Target maximum zone-centre phonon frequency without LO shift: a search through crystals of the WC type

Goal: among 9 crystals of the WC type, a crystal with a maximum zone-centre phonon frequency without LO shift of 389.97 cm⁻¹ (within 10.00 cm⁻¹). Each candidate was run singly with PET-OMat-S in UPET.

Known from previous calculations, the bulk modulus of the candidates was as follows.

\begin{tabular}{lr}
\hline
candidate & bulk modulus (GPa) \\
\hline
HfV & 110.7 \\
CoRh & 141.3 \\
NbN & 315.6 \\
VN & 347.5 \\
CoCu & 171.2 \\
WN & 373.6 \\
TaN & 340.7 \\
WP & 231.5 \\
TaP & 197.4 \\
\hline
\end{tabular}

Among crystals of the WC type, a higher bulk modulus had mostly gone with a higher maximum zone-centre phonon frequency without LO shift in earlier results. The search was steered by this. Run 1 was on NbN. The maximum zone-centre phonon frequency without LO shift came to 530.22 cm⁻¹. Too high, so a crystal with a lower bulk modulus was taken next: TaP (bulk modulus 197.4 GPa). It gave 364.33 cm⁻¹. Linear estimate from the last two results: target at a bulk modulus of about 215.7 GPa. Closest remaining candidate was WP (231.5 GPa). Result: 388.72 cm⁻¹. That matched the target of 389.97 cm⁻¹ within the tolerance, and the search among crystals stopped here.